Using PET-MAD-S 1.6 in UPET, the shear modulus is calculated for one candidate after another, in order to find which of 8 crystals that contain hafnium reaches 131.7 GPa within 4.0 GPa.

The values of volume per atom from earlier calculations are collected in the following table.

| candidate | structure | volume per atom (Å³) |
|---|---|---|
| MgHfSi | P6_3/mmc | 17.534 |
| HfC | zinc blende | 15.855 |
| Hf2NbC2N | I4mm | 11.784 |
| HfSiC2 | P-4m2 | 12.851 |
| Hf3Si3N8 | Pm | 13.159 |
| Zr2HfN3 | P-3m1 | 12.004 |
| HfS2 | Fd-3m | 23.136 |
| Zr3Hf3N8 | Imm2 | 13.309 |

Among crystals that contain hafnium, the shear modulus has in earlier results mostly fallen as the volume per atom rises, and the search is guided accordingly.

For Zr3Hf3N8, the first candidate, the calculation gives 102.3 GPa. The value is too low. Taking Hf2NbC2N next, whose volume per atom is 11.784 Å³ and thus smaller, gives 164.3 GPa. The last two results, joined by a straight line, point to a volume per atom of about 12.586 Å³. The nearest candidate left is HfSiC2 (12.851 Å³), which gives 61.9 GPa. A straight line through the last two results puts the target at a volume per atom of about 12.124 Å³. Of the crystals left, Zr2HfN3 comes nearest, with 12.004 Å³. It gives 131.2 GPa. This lies within the tolerance, and the crystal is accordingly the one sought.